### Search for a target ionisation energy among films that contain selenium

Which of 14 films that contain selenium has an ionisation energy of 4.531 eV, within 0.050 eV? The ionisation energy is calculated with PBE in CP2K, one candidate at a time.

The following values of mean nearest-neighbour distance come from earlier calculations on the candidates.

```
candidate	crystal structure	film	mean nearest-neighbour distance (Å)
SrAgSeF(100)	P4/nmm	4.2 Å	2.548
AlAgSeS(010)	Cc	12.2 Å	2.377
PbSe(001)	rock salt	15.4 Å	2.990
Hg3Te2Se(110)	–	14 Å, Se at the surface	2.776
Cd2HgTe2Se(100)	I-4m2	4.6 Å	2.717
ZnCdTeSe(11-20)	R3m	4.3 Å	2.521
ZrHfSe2O2(010)	–	7 Å, Se at the surface	2.235
CdSe(110)	zinc blende	6.6 Å	2.648
Cd2TeSe(11-20)	P3m1	9.1 Å	2.698
Pb3Se2S(001)	Immm	13.0 Å	2.868
PtTeSe(11-20)	P3m1	3.9 Å	2.543
Pb6SeS5(100)	C2/m	12.8 Å	2.809
Ca3Se2S(11-20)	P-6m2	6.1 Å	2.775
ZnSe(110)	zinc blende	8.1 Å	2.434
```

The choice among films that contain selenium is guided by earlier results. Within films that contain selenium, a larger mean nearest-neighbour distance mostly comes with a lower ionisation energy.

Pb3Se2S(001) comes first and gives an ionisation energy of 4.681 eV. Too high, so the search moves to a larger mean nearest-neighbour distance. PbSe(001), with 2.990 Å, gives 4.546 eV. This is the crystal that was looked for, and the search ends.